## Worked example: finding the pressure at which TiWO5 (I4mm) reaches a chosen mean nearest-neighbour distance

We want the pressure that brings the mean nearest-neighbour distance of TiWO5 (I4mm) to 1.8146 Å, with a tolerance of 0.0030 Å. To find it, we run calculations with PBEsol in SIESTA at several settings. Keep in mind that results can be obtained for 0, 5, 10 and 20 GPa only, so those are the settings we can check.

As a starting point we take 0 GPa, which gives 1.8446 Å. The value so far is too high. Since pressure usually brings the atoms closer together, the next setting should be 10 GPa. It gives 1.8131 Å. This is within the tolerance, so the search ends here. An interpolation between the runs shows that exactly 1.8146 Å would come at about 9.52 GPa.